You vary the biaxial strain in the (111) plane for Fe7Ni (Im-3m) until its in-plane stress comes to -3.31 GPa within 0.70 GPa. The calculations run in LAMMPS 22 Jul 2025 with EAM. You can run the calculation only at -1.6, -0.8, +0.8 and +1.6 %.

You start at -1.6 % and obtain -7.32 GPa. So far the result is too low. We know that more stretching needs more tensile stress. This tells us which side to search, and the next run uses +0.8 %, which gives 3.33 GPa. A linear estimate from the last two runs points to about -0.70 %. You take the closest setting, -0.8 %, and get -3.58 GPa. With this result the search is complete.